This section describes a search for the thickness of a film with (110) faces that brings the minimum direct gap of BN (zinc blende) to 2.71 eV, within a tolerance of 0.06 eV. All runs used PBE in ABINIT 10.8.3. Only the settings 3.8, 6.4, 9 and 11.5 Å are accessible in these calculations.

A first run at 3.8 Å gives 0.68 eV. Because the first run was made at an extreme setting and its value came out too low, the search can move in one direction only. With 9 Å, the result is 2.72 eV. The result falls within the tolerance, which completes the search after two runs.